The aim was to find the biaxial strain in the (0001) plane at which the Fermi velocity of HfNbN2 (P-6m2) reached 4.440 ×10⁵ m/s, within 0.010 ×10⁵ m/s. Each run was a PBE calculation in FLEUR. Only 0, +0.5, +1 and +1.5 % were available as settings for the runs.

The first calculation was done at +1.5 % and gave 4.287 ×10⁵ m/s. Starting from an extreme setting gave a value that was too low. With every remaining setting on one side, +0.5 % was tried next, and the result was 4.446 ×10⁵ m/s. Since this lay within the tolerance, the search was complete.